# Dependence of the volume per atom of Al (fcc) on share of Al replaced by Ga

The aim was to find the share of Al replaced by Ga at which the volume per atom of Al (fcc) reached 16.9 Å³, within 0.1 Å³. This was determined by calculations with r2SCAN in GPAW. The calculations were restricted to 0, 12.5, 50, 75 and 100 %, and no other settings were available.

At 100 %, the initial calculation yielded 17.9 Å³. Because the opening run sat at an extreme of the range and its result exceeded the target, the search continued from the one side left open. Setting 75 % was tried next and yielded 17.2 Å³.

The change was in the right direction but insufficient, so the setting was moved on to 12.5 %, which gave 16.1 Å³. A straight line through the last two results reached the target at about 58 %. The nearest available setting was 50 %, which gave 16.7 Å³. The target of 16.9 Å³ lay between the results for the neighbouring settings 50 % and 75 %, but neither came within the tolerance. The closer of the two was 50 %, with 16.7 Å³. A straight-line interpolation between the two results placed the target at about 60 %.

The runs were made in the order shown in the table below.

| share replaced (%) | volume per atom (Å³) |
|---|---|
| 100 | 17.9 |
| 75 | 17.2 |
| 12.5 | 16.1 |
| 50 | 16.7 |